For Ti2V2AlN3 (P6_3mc), we look for the pressure that brings the density to 5.18 g/cm³, to within 0.01 g/cm³, using PBE calculations in VASP. The available settings are limited to 0, 4, 8 and 12 GPa.

At 0 GPa, the first result is 5.09 g/cm³. The current value is too low. It is known that pressure raises the density, so 4 GPa is the sensible next setting. It gives 5.18 g/cm³. This result is within tolerance, and the search is done.